We searched 16 vanadium-doped crystals for a maximum gap near the Fermi level of 1.366 eV (within 0.100 eV). The maximum gap near the Fermi level of each candidate was computed in turn with r2SCAN+D3(BJ) in the unnamed plane-wave code. The distance to the site's neighbours of each candidate is known from earlier calculations and is listed below.

| candidate | crystal structure | defect | mean distance to neighbours (Å) |
|---|---|---|---|
| HfTiO4 | I-4m2 | V-doped, cell of 30 atoms | 1.95 |
| GeS2 | P4_2/nmc | V-doped, cell of 24 atoms | 2.20 |
| WMo3Se3S5 | Pm | V-doped, cell of 24 atoms | 2.38 |
| W4Te3S5 | Cm | V-doped, cell of 24 atoms | 2.42 |
| SiS2 | Ibam | V-doped, cell of 36 atoms | 2.21 |
| LiTaO3 | R3c | V-doped, cell of 70 atoms | 1.92 |
| W2Se3S | P3m1 | V-doped, cell of 24 atoms | 2.43 |
| Ge3N4 | P31c | V-doped, cell of 28 atoms | 1.85 |
| CaTiO3 | Pnma | V-doped, cell of 40 atoms | 1.93 |
| InSe | R3m | V-doped, cell of 28 atoms | 2.83 |
| AsPO4 | Pnma | V-doped, cell of 48 atoms | 1.71 |
| MoSeS | P-6m2 | V-doped, cell of 24 atoms | 2.36 |
| AlP | zinc blende | V-doped, cell of 54 atoms | 2.38 |
| CdTe | P3_121 | V-doped, cell of 24 atoms | 2.88 |
| MoS2 | R3m | V-doped, cell of 36 atoms | 2.35 |
| ZrSiO4 | I4_1/amd | V-doped, cell of 48 atoms | 2.11 |

In earlier results for vanadium-doped crystals, candidates with a larger distance to the site's neighbours mostly had a smaller maximum gap near the Fermi level, so we let the distance to the site's neighbours steer the search. For V-doped AlP, the first candidate, we obtain 1.136 eV. The value lies below the target, so we move to V-doped MoS2, whose smaller distance to the site's neighbours of 2.35 Å should help. It gives 0.792 eV. Contrary to the rule of thumb, V-doped MoS2 takes us further from the target. The distance to the site's neighbours evidently does not decide everything, and the search goes on. To bring the result up, we pick a crystal with a smaller distance to the site's neighbours, namely V-doped ZrSiO4 (2.11 Å), and obtain 1.408 eV. This is close enough to 1.366 eV to satisfy the tolerance, and we take this crystal as the result.